# Selecting among crystals that contain fluorine by their band gap

Which of 15 crystals that contain fluorine has a band gap of 8.9 eV, within 0.3 eV? The band gap was calculated for one candidate at a time with LDA in Elk. The geometries were taken from an earlier relaxation performed with PBEsol. The mean atomic mass is available for all candidates and is tabulated here.

| candidate | structure | mean atomic mass (u) |
|---|---|---|
| BaClF | P4/nmm | 63.9 |
| YF3 | ReO3 type | 36.5 |
| HgF2 | fluorite | 79.5 |
| TaTeF2 | P4/mmm | 86.6 |
| CaF2 | fluorite | 26.0 |
| LiF | rock salt | 13.0 |
| LaOF | R-3m | 58.0 |
| SrHF | half-Heusler | 35.9 |
| CsPbF3 | cubic perovskite | 79.4 |
| InF3 | ReO3 type | 43.0 |
| Sr2AsF | P4/mmm | 67.3 |
| InH2F | P4/mmm | 34.0 |
| AlF3 | ReO3 type | 21.0 |
| BaBrF | P4/nmm | 78.7 |
| Na2LiInF6 | Fm-3m | 28.2 |

In earlier results for crystals that contain fluorine, crystals with a higher mean atomic mass have mostly shown a smaller band gap. This observation is used to choose among the candidates. The search begins with InF3, which gives 3.6 eV. The value lies below the target. AlF3, whose mean atomic mass is lower at 21.0 u, is therefore calculated next and gives 7.4 eV. To raise the result, a candidate with a lower mean atomic mass is needed. LiF, at 13.0 u, gives 9.0 eV. The result falls within the tolerance, so this crystal is the one that was looked for, and the search ends after three runs.